# Finding a target density of states near the Fermi level among films that contain titanium

The question is which of 10 films that contain titanium has a density of states near the Fermi level of 1.290 states/eV per atom, within 0.030 states/eV per atom. We calculate the density of states near the Fermi level one candidate at a time with PBEsol in GPAW. We already have the mean nearest-neighbour distance of every candidate from earlier calculations. The table sums it up.

| candidate | crystal structure | film | mean nearest-neighbour distance (Å) |
|---|---|---|---|
| TiRuGe(001) | – | 12 Å, Ti at the surface | 2.5841 |
| Ti3In(0001) | P6_3/mmc | 4.7 Å | 2.7032 |
| TiAl(11-20) | WC type | 10.0 Å | 2.7309 |
| TiSi(100) | Cmmm | 3.6 Å | 2.6759 |
| LiTiS2(10-10) | P-3m1 | 14.7 Å | 2.4228 |
| TiTa2C3(10-10) | P-3m1 | 10.8 Å | 2.0778 |
| TiNbCu4(110) | Amm2 | 5.7 Å | 2.4987 |
| TiCoSiGe(100) | Pmn2_1 | 5.7 Å | 2.3813 |
| Ti3CrFe2(110) | – | 12 Å, Cr at the surface | 2.5222 |
| TiSe(100) | Pnma | 9.6 Å | 2.4918 |

The choice is guided by earlier results for films that contain titanium, where a larger mean nearest-neighbour distance usually came with a higher density of states near the Fermi level.

1. First up is Ti3CrFe2(110), with a density of states near the Fermi level of 0.809 states/eV per atom.
2. Since the value is too low, we try Ti3In(0001), which has a larger mean nearest-neighbour distance of 2.7032 Å. Result: 2.207 states/eV per atom.
3. From the last two runs, a linear estimate suggests a mean nearest-neighbour distance near 2.5845 Å. TiRuGe(001) is closest among the rest at 2.5841 Å, and it comes out at 0.471 states/eV per atom.
4. A straight line through the last two results puts the target at a mean nearest-neighbour distance of about 2.6403 Å. Of the crystals left, TiSi(100) comes nearest, at 2.6759 Å, and it gives 1.274 states/eV per atom.

So this is the one, and the search ends here.